This section looks for an electronic permittivity of 2.415, within 0.200, among 12 crystals of space group R-3m. We compute the electronic permittivity of each candidate separately, with PBEsol in VASP.

Earlier calculations provide the band gap for each candidate, as listed in the table.

```
candidate  band gap (eV)
RbNaI2O8           2.233
GaCuO2             0.930
LiYS2              1.724
CsYTe2             1.107
CaHgO2             2.232
Sn2SO3             1.836
RbScSe2            1.258
SrHgO2             2.275
Hf2AgN3            1.634
K2SrC2O6           3.928
Ca2AuBrO2          2.788
SrMgTe2            1.624
```

Earlier results for crystals of space group R-3m show that those with a larger band gap mostly have a lower electronic permittivity. This guides the choice of candidate.

First comes RbScSe2. Its result is 6.738.

This lies above the target. We therefore try Ca2AuBrO2, whose band gap is larger, at 2.788 eV. Its result is 4.409.

The value exceeds the target. A larger band gap is called for. K2SrC2O6 has 3.928 eV and gives 2.549.

This is the crystal that was sought.